We look for the biaxial strain in the (100) plane at which HfO2 (Pbca) has a density of 10.123 g/cm³, within 0.010 g/cm³. The runs use PBEsol in VASP 6.6.1. Runs can be carried out at -0.8, 0, +0.8 and +1.6 % and at no other setting.

At 0 %, the first run yields 10.305 g/cm³. The current result is too high. It is known that stretching a crystal usually lowers its density. The search therefore moves to +1.6 %, which yields 10.126 g/cm³. This meets the target 10.123 g/cm³ within the tolerance. The search ends, having taken two runs.